**A target density of states near the Fermi level among crystals that contain tantalum**

Which of 12 crystals that contain tantalum has a density of states near the Fermi level of 0.23 states/eV per atom, within 0.02 states/eV per atom? The density of states near the Fermi level is calculated for one candidate at a time with r2SCAN+SOC in the unnamed plane-wave code.

The volume per atom of each candidate has been calculated before. The table that follows reports these results.

| candidate | volume per atom (Å³) |
|---|---|
| ZrTaC2 (R-3m) | 11.976 |
| Ta2V2CN (P3m1) | 12.170 |
| TaMo7 (P4/mmm) | 15.892 |
| Ta3WMo2 (P4/mmm) | 16.679 |
| ZrHfTa2Si2 (Fmm2) | 17.209 |
| Ta2Nb4C3 (P-3m1) | 14.009 |
| TaC (P-62m) | 12.106 |
| Ta3Mo2 (R-3m) | 16.924 |
| TaAl2 (P6_222) | 16.574 |
| ZrTaVN3 (P-6) | 11.040 |
| TaW2 (Fmmm) | 16.467 |
| TiTaMo2 (Heusler) | 16.188 |

In earlier results for crystals that contain tantalum, the volume per atom and the density of states near the Fermi level mostly rise together, so a larger volume per atom points to a higher density of states near the Fermi level. This rule informs the choice.

The search starts with ZrHfTa2Si2. The result is 0.54 states/eV per atom. Since the value is too high, the next candidate should have a smaller volume per atom. For Ta2Nb4C3 (14.009 Å³), the result is 0.23 states/eV per atom. This meets the target of 0.23 states/eV per atom within the tolerance. The crystal sought has been found after two runs.